**Films with (10-10) faces that contain gold: looking for a suitable surface energy**

The question was which of 8 films with (10-10) faces that contain gold has a surface energy of 0.72 J/m², to within 0.02 J/m². I calculated the surface energy for one candidate at a time with PET-MAD-S 1.6 in UPET. The candidates' mean nearest-neighbour distances, from calculations done earlier, are set out in this table:

| candidate | crystal structure | film | mean nearest-neighbour distance (Å) |
|---|---|---|---|
| CuAu2Sn3(10-10) | P-3m1 | 7.4 Å | 2.6685 |
| AuSn(10-10) | NiAs type | 7.5 Å | 2.7916 |
| CdAuSn2(10-10) | P-3m1 | 11.7 Å | 2.8114 |
| Mg5Au(10-10) | R32 | 9.3 Å | 2.7719 |
| CuAuSb2(10-10) | P-3m1 | 15.1 Å | 2.6704 |
| CuAuSn2(10-10) | P-3m1 | 7.5 Å | 2.6316 |
| MgAl2AgAu2(10-10) | P-3m1 | 11.6 Å | 2.6359 |
| AuPt(10-10) | R-3m | 5.7 Å | 2.7166 |

Within films with (10-10) faces that contain gold, earlier results point to a lower surface energy for those with a larger mean nearest-neighbour distance in most cases, so I used that as a guide.

1. I started with MgAl2AgAu2(10-10), which came out at 1.22 J/m².
2. With the result too high, I turned to Mg5Au(10-10), which has a larger mean nearest-neighbour distance (2.7719 Å), and obtained 0.71 J/m².

This crystal fits the target, so no further candidates needed checking.